### The pressure that gives AlS (P6_3/mmc) a chosen volume per atom

At which pressure does the volume per atom of AlS (P6_3/mmc) reach 20.95 Å³? A deviation of 0.10 Å³ is allowed. The runs use r2SCAN+rVV10 in the unnamed plane-wave code. The settings at which a calculation may be performed are restricted to 0, 1.5, 3 and 6 GPa.

At 6 GPa, the first run yields 19.35 Å³.

So far the result was too low. It is known that pressure lowers the volume per atom. That pointed to 3 GPa as the next setting. The run gave 20.28 Å³.

A linear estimate from the last two runs points to about 0.8 GPa. The run at 1.5 GPa is the nearest possible. Its value is 20.91 Å³.

The target is met within the tolerance. That ends the search after three runs.